Search over biaxial strain in the (10-10) plane for a chosen energy of the first bright exciton in SiBPN4 (R3)

Aim: find the biaxial strain in the (10-10) plane at which SiBPN4 (R3) has an energy of the first bright exciton of 5.126 eV, within 0.020 eV. Calculations with HSE06+BSE in VASP. Before these calculations, each structure was relaxed with r2SCAN. Only the following settings are open for runs: 0, +1.5, +3 and +4.5 %.

Initial setting 0 %. Result: 5.219 eV.

The starting setting was the end of the available range, and its value was too high. The search can move in one direction only. Next: +1.5 %, giving 5.131 eV.

The target was 5.126 eV, and this result is within tolerance. Done.